Calculations with PBE in VASP 6.6.1 were performed for one candidate at a time, in order to identify among 9 crystals of space group Pmma one whose formation energy is -3.1683 eV/atom, within 0.1000 eV/atom. Each candidate's mean atomic mass, known beforehand, is shown below.

```
candidate	mean atomic mass (u)
KLaZr2O6	46
VRuC	55
TiCu	56
Ta2CN	97
PrCd4Co	108
VWN2	66
Sc2TaNbO8	41
ZnGeSnO4	46
TiPd	77
```

For crystals of space group Pmma, earlier results indicate that the formation energy is mostly higher where the mean atomic mass is higher. This was taken into account when the candidates were chosen. The calculation for TiCu, taken first, gave -0.0659 eV/atom. This result is too high, so a candidate with a lower mean atomic mass was taken next: KLaZr2O6, with a mean atomic mass of 46 u. It gave -3.2389 eV/atom. Since the result corresponds to the target of -3.1683 eV/atom, this crystal was taken as the one sought.